Search for the pressure that gives ScTa2AlO8 (P2) the wanted density

At which pressure does the density of ScTa2AlO8 (P2) reach 7.819 g/cm³, within 0.020 g/cm³? This was determined with LDA calculations in SIESTA. Runs are restricted to 0, 4, 8 and 12 GPa.

At 0 GPa, the initial value is 7.407 g/cm³. Given that pressure raises the density, and that the value so far is too low, the next setting is 8 GPa. It gives 7.678 g/cm³. A linear estimate from the last two points puts the target near 12.2 GPa, so the next run is at 12 GPa, the closest available setting. It yields 7.817 g/cm³. This lies within the tolerance, so the search ends here.